I looked for the pressure at which the lattice parameter a of Nb2C (CdI2 type) hits 3.140 Å (tolerance 0.003 Å), using LAK in VASP. Runs are only available at 0, 3, 6 and 12 GPa.

A first run at 6 GPa gives 3.133 Å.

Pressure usually shortens the lattice parameters. With the current value too low, that points to 3 GPa, and the run there gives 3.146 Å. Neither 3 GPa nor 6 GPa gets within the tolerance of the target, although 3.140 Å lies between their results and no setting exists between them. 3 GPa is closest with 3.146 Å, and interpolating between the two gives about 4.4 GPa.